At which share of Br replaced by Cl does the lattice parameter a of BiSBr (Pnma) reach 8.00 Å, within 0.02 Å? We answer this with PET-MAD-S 1.6+D3(BJ) calculations in UPET 0.3.1. We can only run the calculations at 0, 25, 50, 75 and 100 %.

At 100 %, the first run gives 7.86 Å. After a first run at the end of the range that came out too low, only one direction is left. 50 % gives 8.11 Å. From the last two runs, a straight line hits the target at roughly 72 %. At 75 %, the closest setting, the result is 8.00 Å. The result meets the tolerance. We stop here.